Which of 12 crystals of space group P-6m2 that contain scandium has a shear modulus of 26.72 GPa, within 2.00 GPa? The shear modulus is calculated for one candidate at a time with PBEsol in the unnamed plane-wave code.

For each candidate, earlier calculations provide the formation energy:

| candidate | formation energy (eV/atom) |
|---|---|
| LuSc2AlO6 | -3.3210 |
| Sc3AlN4 | -1.7104 |
| ScCu2N2Cl | -0.3721 |
| Y2Sc2Si3 | -0.4079 |
| Sc5GaN6 | -1.6317 |
| LaScIn2O6 | -2.3021 |
| LaSc7 | 0.0421 |
| LaScO3 | -3.2513 |
| Lu2ScAlO6 | -3.4310 |
| Sc2AlGaO6 | -3.0556 |
| ScGaIn2O6 | -2.1725 |
| ScAl3C3 | 0.2704 |

In earlier results for crystals of space group P-6m2 that contain scandium, those with a higher formation energy were mostly the ones with a lower shear modulus. This is used to pick the next candidate.

1. The first candidate is Sc5GaN6, with a shear modulus of 69.71 GPa.
2. Too high. Moving to a higher formation energy, the next choice is ScAl3C3 (0.2704 eV/atom), which yields 21.66 GPa.
3. Linear estimate from the last two results: a formation energy of about 0.0701 eV/atom. Nearest among those left is LaSc7 with 0.0421 eV/atom. Its result is 27.62 GPa.

LaSc7 meets the target with 27.62 GPa, after three runs.